Target: a band gap of 1.747 eV, within 0.100 eV. Candidates: 12 crystals that contain gallium. I calculate them one by one with BLYP, in Quantum ESPRESSO. Before computing the values, I relaxed the structures with PBE.

I already have the mean atomic mass for each candidate. It is listed here:

```
candidate     structure  mean atomic mass (u)
Ga2O3              C2/m                 37.49
GaNi6Bi            Pmm2                 78.86
AlGaO3              R3c                 28.94
Ga3SbAs2           Imm2                 80.13
LuYGaN3            Imm2                 62.60
Ga2Tl2Te3Se        Fmm2                126.25
AlGaInB3P3N3         P3                 31.57
GaAlP2              R3m                 39.66
Al2GaB3P3N3        P31m                 24.25
ScGa2InO6            R3                 39.52
ScAlGaN3           Imm2                 30.61
GaIn4As4P          I4mm                 85.97
```

I rely on a trend seen in earlier results for crystals that contain gallium: a higher mean atomic mass usually means a smaller band gap.

1. The first calculation, for Ga2Tl2Te3Se, gives 0.587 eV.
2. Too low a result was obtained, and the next candidate, GaIn4As4P, was picked for its lower mean atomic mass of 85.97 u. Its result is 0.000 eV.
3. The result for GaIn4As4P moved away from the target, against the rule of thumb. So the mean atomic mass is not all that counts. I continue. With the result too low, Ga2O3 is calculated next, as its mean atomic mass of 37.49 u is lower. The value obtained is 2.074 eV.
4. Linear estimate: the target lies near a mean atomic mass of 45.13 u. The closest remaining candidate is GaAlP2 (39.66 u), which gives 1.699 eV.

This crystal meets the target. Done after four runs.